**Finding the biaxial strain in the (0001) plane at which AlIn3Sb4 (R3m) reaches a target mean nearest-neighbour distance**

Using VASP with PBEsol, we search for the biaxial strain in the (0001) plane that gives AlIn3Sb4 (R3m) a mean nearest-neighbour distance of 2.786 Å, accepting any result within 0.002 Å of this value. Runs are available at 0, +1.5, +3 and +4.5 % and at no other setting.

The first run, at 0 %, gives 2.761 Å. As the current result is too low and stretching a crystal usually moves its atoms apart, the search continues on the side this indicates, with +1.5 %. That run gives 2.778 Å. The last step went in the right direction but not far enough, so we continue further to +4.5 %, which gives 2.793 Å. The linear estimate from the last two runs places the target at roughly +3.1 %, so the next run is made at +3 %, the nearest setting available. It gives 2.785 Å. This lies within the tolerance around the target of 2.786 Å, so the search ends here after four runs.

Below, the runs are listed one by one in the order in which they were made.

```
strain (%),mean nearest-neighbour distance (Å)
0,2.761
1.5,2.778
4.5,2.793
3,2.785
```